Which of 10 crystals that contain gallium has a formation energy of -2.90 eV/atom, within 0.09 eV/atom? We calculate the formation energy for one candidate at a time, with PBE+U in VASP 6.6.1. For all candidates the mean atomic mass is known in advance. Here it is:

| candidate | mean atomic mass (u) |
|---|---|
| GdGa4Co (Cmcm) | 82.5 |
| LiV8GaO16 (P-1) | 28.5 |
| Eu2MgGa2 (P4/mbm) | 93.5 |
| Gd12AlGaCo4 (Immm) | 123.3 |
| MnGa7Bi4O18 (P2) | 55.6 |
| Sr3Eu2Ga9 (R-3m) | 85.3 |
| Eu4Ga16Rh3 (P4/mmm) | 88.4 |
| GdGa4Fe9B (I4/mcm) | 63.3 |
| Eu4Ga8In8Cu3 (P4/mmm) | 98.9 |
| Li2GaFeF7 (Imma) | 24.8 |

The choice follows a trend from earlier results for crystals that contain gallium: a higher mean atomic mass mostly comes with a higher formation energy.

Eu4Ga16Rh3 goes first. It gives -0.50 eV/atom. This is too high. So we pick a crystal with a lower mean atomic mass: Li2GaFeF7, with 24.8 u. It gives -2.87 eV/atom. So this crystal is the one we want. The search ends.